Among 8 crystals that contain phosphorus, which one has a band gap close to 0.78 eV? We accept anything within 0.06 eV. Each run is an optB88-vdW calculation in SIESTA 5.4.2. All structures had already been relaxed with PBEsol. The values here were calculated on those structures. One thing is known in advance: the mean atomic mass. This table gives it for each candidate.

```
candidate          mean atomic mass (u)
GaIn4P5 (Imm2)                       68
Al3Ga2InAs5P (Cm)                    62
GaIn4As4P (R3m)                      86
GaInSbP (Cm)                         84
TaNb4P5 (P-6m2)                      71
AlP (zinc blende)                    29
Al2GaIn2P5 (Cm)                      51
Al6AsP5 (Cm)                         33
```

Here is a rule of thumb for crystals that contain phosphorus. When the mean atomic mass is higher, the band gap is mostly smaller. Earlier results support this, and we use it to choose.

First up is Al2GaIn2P5, which gives 1.64 eV. The result is too high, so the next mean atomic mass should be higher. TaNb4P5 has 71 u. It gives 0.00 eV. Fit a line through the two latest results. It suggests a mean atomic mass of roughly 61 u. Among the rest, Al3Ga2InAs5P is closest with 62 u. That gives 1.05 eV. The last two results define a straight line. That line reaches the target near a mean atomic mass of 64 u. So we take GaIn4P5, at 68 u, and get 0.81 eV. This is close enough to 0.78 eV. So this crystal is the one we wanted.